**A search over the biaxial strain in the (001) plane for a target density of states near the Fermi level of Li2CuS2 (P-4m2)**

The task is to find the biaxial strain in the (001) plane that brings the density of states near the Fermi level of Li2CuS2 (P-4m2) to 0.76 states/eV per atom, within 0.01 states/eV per atom. Each run is a calculation with PBE in GPAW. The choice of setting is limited. A run can be made at -3, -1.5, 0, +1.5 and +3 % only.

The first run, at 0 %, gives 0.60 states/eV per atom. The value is below the target. The direction to move is not yet known, so we try −3 %. The result is 0.46 states/eV per atom. A straight line through the two latest results suggests about +3.4 %. Since +3 % is the nearest setting, we run there. It gives 0.75 states/eV per atom. This lies within the tolerance of the target, so the search ends.